We have 16 crystals that contain silver. We want one with a maximum zone-centre phonon frequency without LO shift of 164 cm⁻¹, give or take 10 cm⁻¹. Each candidate is calculated separately with PET-OMat-S in UPET 0.3.1.

Here is the mean nearest-neighbour distance of each candidate. We know these from earlier calculations.

```
candidate,structure,mean nearest-neighbour distance (Å)
LiAgPd2,Heusler,2.7212
Co2Ag,I4/mcm,2.2761
Zr2NiAg,P4/mmm,2.8333
AgPt7,Fm-3m,2.8130
CuAgSnBi,Pmm2,2.7098
AgAu4,R-3m,2.9233
AlCu2Ag,P2/m,2.6694
Li4CuAgBi2,R3m,2.8455
AgBi2,Cmcm,3.0818
MnFeAgO4,Imma,2.0206
CoAgSi2,Pmn2_1,2.3526
Li4InAgPb2,R-3m,2.8825
LaNiAg,P-6m2,2.7945
Al4Ni2AgRh,P4/mmm,2.5798
Al4AgPd,P4/mmm,2.5925
AgMo,P4/mmm,2.6654
```

For crystals that contain silver, a larger mean nearest-neighbour distance mostly goes with a lower maximum zone-centre phonon frequency without LO shift. That is what earlier results show. So it guides which candidate we pick.

First up is LaNiAg, which gives 184 cm⁻¹. The result is too high, so the next mean nearest-neighbour distance should be larger. Zr2NiAg has 2.8333 Å. It gives 171 cm⁻¹. This meets 164 cm⁻¹ within the tolerance. So the search has found its crystal.